For GaInSeS (R3m), I determine with PBE+D3 calculations in CP2K 2026.2 the biaxial strain in the (0001) plane at which the band gap comes to 0.38 eV within 0.03 eV. The settings available to me were -1.6, -0.8, 0, +0.8 and +1.6 %, and I have no results in between.

The initial run at 0 % gives a value of 0.64 eV. The value so far exceeds the target. To find the right direction, I make a second run at -0.8 % and find 0.80 eV.

Drawing a straight line through the two most recent results, I place the target at about +1.30 %. The calculation at +1.6 %, the closest setting available, yields 0.36 eV. The result agrees with 0.38 eV within the tolerance, which concluded the search. In total I made three runs.